We now ask which of 10 crystals of space group P6_3mc has a Young's modulus of 46.44 GPa, within 4.00 GPa. The Young's modulus is calculated with MACE-MPA-0+D3(BJ) in MACE 0.3.16, one candidate at a time. From earlier calculations, the mean nearest-neighbour distance of each candidate is already known. The values are listed below.

```
candidate	mean nearest-neighbour distance (Å)
MoSeS	2.4510
HgZnTe2	2.6991
In2SeS	2.5972
TiSiC2	1.9144
GaTe	2.5471
YAlCO	1.9978
MgZnSe2	2.4879
WSeS	2.4527
Cd4HgSe5	2.6606
MoTeSe	2.6040
```

The choice is guided by what earlier results show for crystals of space group P6_3mc. Within this group, a larger mean nearest-neighbour distance mostly comes with a lower Young's modulus.

Our starting candidate is TiSiC2. Its Young's modulus turns out to be 148.44 GPa.

We are above the target, and a crystal with a larger mean nearest-neighbour distance comes next: MoSeS, at 2.4510 Å. Its result is 101.03 GPa.

The result is above the target. We therefore choose a candidate with a larger mean nearest-neighbour distance, namely HgZnTe2 at 2.6991 Å, and obtain 42.08 GPa.

The last two results give a linear estimate. The target should lie at a mean nearest-neighbour distance of about 2.6808 Å. Among those left, Cd4HgSe5 is closest at 2.6606 Å. It yields 31.00 GPa.

The result for Cd4HgSe5 moved away from the target, against the rule of thumb, so the mean nearest-neighbour distance is not all that counts. We continue the search. We are below the target, and a crystal with a smaller mean nearest-neighbour distance comes next: In2SeS, at 2.5972 Å. Its result is 49.96 GPa.

That matches the target of 46.44 GPa, so this is the crystal we wanted, and the search is complete after five runs.